Task: find the strain along [010] under uniaxial stress at which the band gap of Si4SnC5 (Cm) reaches 1.791 eV, within 0.006 eV. Calculations use GFN1-xTB in tblite 0.8.0. The crystal structures were relaxed with PBEsol beforehand. Calculations are restricted to the settings -1, -0.5, 0, +0.5 and +1 %.

Run 1 at 0 %: 1.839 eV.

The result lies above the target. A second run at +0.5 % is made to find the direction and yields 1.867 eV.

A straight line through the last two runs reaches the target at about -0.86 %. The nearest available setting, -1 %, gives 1.776 eV.

Runs at -1 % and 0 % lie on either side of the target. At -0.5 %, in between, the value is 1.808 eV.

The search stops here without a result inside the tolerance. The target, 1.791 eV, falls between the values from the neighbouring settings -1 % and -0.5 %. Setting -1 % gives the closest value, 1.776 eV. By linear interpolation, the target would be reached at about -0.77 %.

The following table records each of the runs above in the sequence in which they were made.

| strain (%) | band gap (eV) |
|---|---|
| 0 | 1.839 |
| 0.5 | 1.867 |
| -1 | 1.776 |
| -0.5 | 1.808 |